Using r2SCAN in VASP 6.6.1, I calculated the density for one candidate at a time, to find which of 11 crystals that contain palladium reaches 10.538 g/cm³ within 0.400 g/cm³.

The table below lists the mean atomic mass of each candidate, which was known beforehand:

| candidate | structure | mean atomic mass (u) |
|---|---|---|
| HfCo2PdSi4 | Pm | 64 |
| Pd4Se | P-42_1c | 101 |
| PdPtTe4 | Pca2_1 | 135 |
| MnFeNi3Pd3 | P4mm | 76 |
| AuPd | R-3m | 152 |
| Cs2Pd2PtS4 | Fmmm | 89 |
| NiPdGe2 | Pmn2_1 | 78 |
| BaPdO3 | P6_3/mmc | 58 |
| Ti2TaPd3Si2Ge | Pm | 81 |
| Au5Pd | R32 | 182 |
| PdPtSi2 | Pmc2_1 | 89 |

To choose the next candidate, I relied on earlier results for crystals that contain palladium: those with a higher mean atomic mass mostly show a higher density.

1. The search began with HfCo2PdSi4, which gave 7.860 g/cm³.
2. As the value was too low, I moved to PdPtSi2, whose mean atomic mass of 89 u is higher. It gave 9.931 g/cm³.
3. A linear estimate from the last two results gives a mean atomic mass of about 96 u. The closest remaining candidate is Pd4Se, with 101 u, which gave 10.562 g/cm³.

This is the crystal sought. The search took three runs in total.